We ask at which strain along [100] under uniaxial stress the transverse strain of Si3Ge2SnC2 (Cm) reaches 0.429 %, within 0.040 %. PET-OMat-S calculations in UPET answer this. Calculations are available only at -2, -1, +1 and +2 %.

Run one uses +2 % and gives -0.361 %.

The current result is too low. It is known that a crystal that is stretched in one direction usually shrinks across it. The search therefore moves to +1 %, which gives -0.183 %.

A linear estimate from the last two runs gives about -2.4 %. We run at -2 %, the closest setting, and obtain 0.414 %.

The target is reached within the tolerance. In total, three runs were made.